Finding the biaxial strain in the (0001) plane that gives VSnSe2S2 (P3m1) the wanted maximum atomic spin moment

The aim is to locate the biaxial strain in the (0001) plane for which VSnSe2S2 (P3m1) has a maximum atomic spin moment of 1.184 μB, accurate to 0.004 μB, and GPAW 26.7.0 calculations at the PBE+D3(BJ) level serve this purpose. Only the settings -1, 0, +1 and +2 % are accessible to the calculations, which restricts the comparison to these points.

The opening run is made at 0 % and returns 1.156 μB. Being too low, the value calls for a second run to find the direction, and at -1 % this yields 1.141 μB.

Linear estimation from the two most recent results places the target near +1.9 %. The closest setting on offer is +2 %, where the result is 1.225 μB. A linear estimate based on the two latest runs gives roughly +0.5 %, and the calculation at the closest available setting, +1 %, returns 1.183 μB. This value is within the tolerance of the target, so no further runs were needed, and the search was complete after four runs.